Which of 16 crystals of space group P4/mmm has a maximum zone-centre phonon frequency without LO shift of 436.0 cm⁻¹, within 30.0 cm⁻¹? The maximum zone-centre phonon frequency without LO shift is calculated with MACE-MPA-0 in MACE, one candidate at a time. Earlier calculations provide the mean nearest-neighbour distance listed below for each candidate.

| candidate | mean nearest-neighbour distance (Å) |
|---|---|
| Li3SeS2 | 2.68 |
| TaAlRu2 | 2.67 |
| BaCa2Sn3O9 | 2.21 |
| BaHfAl2O6 | 2.02 |
| Ba2TaAsO6 | 2.19 |
| MgSnS2 | 2.79 |
| Ba2HfTaO6 | 2.25 |
| ZnAgPt2 | 2.79 |
| Gd2Al4Ga4Co | 2.75 |
| La3Ti2AlO9 | 2.09 |
| Fe6CoPd5 | 2.65 |
| ZrHfSiB | 2.56 |
| Ba2NbBiO6 | 2.28 |
| KScZr2O6 | 2.21 |
| Al2Pd9Ge | 2.76 |
| NbTeF2 | 2.22 |

Among crystals of space group P4/mmm, those with a larger mean nearest-neighbour distance have mostly had a lower maximum zone-centre phonon frequency without LO shift in earlier results, and the search uses this.

1. Starting with MgSnS2 gives a maximum zone-centre phonon frequency without LO shift of 181.6 cm⁻¹.
2. The value falls short of the target, so the next candidate has a smaller mean nearest-neighbour distance. ZrHfSiB, at 2.56 Å, gives 406.5 cm⁻¹.

That is close enough to the target, and this crystal is the one looked for.